The question is which of 8 crystals of space group C2/c that contain oxygen has a minimum direct gap of 2.310 eV, within 0.060 eV. The minimum direct gap is calculated one candidate at a time with WC in FLEUR MaX-R8.1. Before these calculations, all structures had been relaxed with PBEsol. The known mean atomic mass of each candidate is given in the following table.

| candidate | mean atomic mass (u) |
|---|---|
| BiO2 | 80.3 |
| CeHfO4 | 63.8 |
| GaAuO3 | 62.9 |
| AlAuO3 | 54.4 |
| LaNbO4 | 49.3 |
| BiSbO4 | 65.8 |
| Cu2PbO2 | 73.3 |
| CeSnO4 | 53.8 |

The choice of candidates follows a trend seen in earlier results for crystals of space group C2/c that contain oxygen. In these, a higher mean atomic mass usually comes with a smaller minimum direct gap.

The calculation for GaAuO3 comes first. It yields 1.659 eV.

The result falls short of the target. So we choose AlAuO3, whose mean atomic mass is lower at 54.4 u. Its result is 1.688 eV.

The value is below the target. The next candidate needs a lower mean atomic mass. LaNbO4 has 49.3 u and gives 3.802 eV.

From a linear estimate through the last two points, the target lies at a mean atomic mass of about 52.9 u. CeSnO4, at 53.8 u, comes closest and returns 1.946 eV.

After four runs, the screening stops without a suitable crystal. The wanted mean atomic mass should lie between 49.3 u and 53.8 u, given the results and the rule that guided the search. No candidate left to try falls inside this window. The nearest value came from CeSnO4, with 1.946 eV.